Among 12 crystals that contain zirconium, we look for one with a band gap of 4.806 eV within 0.200 eV. HSE06 calculations in VASP 6.6.1 handle one candidate after the other. Before these calculations, we relax all crystal structures with PBEsol.

The table below lists the mean atomic mass of each candidate, which is already known.

```
candidate           mean atomic mass (u)
ZrZnCu2Se4 (I-42m)                 74.95
ZrTiGe2O6 (R3m)                    38.03
BaMgZrTiO6 (F-43m)                 39.67
Zr2HfMoN4 (Pmm2)                   64.11
Zr3HfO8 (Cmmm)                     48.35
ZrO2 (Pnma)                        41.07
ZrHfVSe6 (P3m1)                    88.28
ScZr3S4 (Pm-3m)                    55.86
ZrGeO4 (P4/nbm)                    37.98
ZrTaCN (P4/mmm)                    74.55
SrZrO3 (I4/mcm)                    45.37
CaZrTe3 (Pnma)                    102.82
```

This trend holds for crystals that contain zirconium in earlier results: as the mean atomic mass gets higher, the band gap mostly gets smaller. It guides which candidate comes next.

ZrHfVSe6 comes first and gives a band gap of 0.000 eV. That is too low, so the next candidate has a lower mean atomic mass: Zr3HfO8, at 48.35 u. It gives 5.354 eV. A straight line through the last two results puts the target at a mean atomic mass of about 52.44 u. Among the remaining candidates, ScZr3S4 comes nearest (55.86 u), and it gives 0.000 eV. The search ends without a match. The results so far and the rule that guides the search indicate that the wanted crystal should have a mean atomic mass between 48.35 u and 55.86 u, but no untried candidate falls in that range. The closest result is that of Zr3HfO8, at 5.354 eV.